# The ionisation energy of films with (11-20) faces and a search for a set value

We search 10 films with (11-20) faces for an ionisation energy of 6.2 eV, allowing 0.1 eV. One candidate at a time is calculated with PBE+D3 in CP2K. All calculations start from structures that had been relaxed with PBE.

From earlier calculations, the candidates have the following band gaps:

| candidate | crystal structure | film | band gap (eV) |
|---|---|---|---|
| NaLiAl2S4(11-20) | P3m1 | 9.6 Å | 2.2 |
| Mg2PBr(11-20) | R3m | 12.7 Å | 0.9 |
| ZnAlInO4(11-20) | R3m | 8.2 Å | 1.6 |
| Zn3CdS4(11-20) | – | 8 Å, S at the surface | 2.3 |
| CsGeBr3(11-20) | R3m | 4.0 Å | 3.0 |
| Ge5Sn(11-20) | P3m1 | 6.3 Å, H-capped | 1.0 |
| Ga2AsP(11-20) | R3m | 4.0 Å | 1.8 |
| ZnGeO3(11-20) | R3c | 10.2 Å | 1.1 |
| Ga4SbAsP2(11-20) | R3m | 8.1 Å | 1.1 |
| GaInAsN(11-20) | R3m | 7.4 Å | 0.2 |

The choice of candidate rests on a trend from earlier results for films with (11-20) faces. Those with a larger band gap mostly show a higher ionisation energy.

We start with Mg2PBr(11-20) and obtain 5.4 eV.

Too low, so we move to a larger band gap. For Ga2AsP(11-20), with 1.8 eV, the result is 5.5 eV.

Below the target: the next choice is Zn3CdS4(11-20), with a larger band gap of 2.3 eV, giving 6.2 eV.

The match is within the tolerance, so the search over crystals is complete.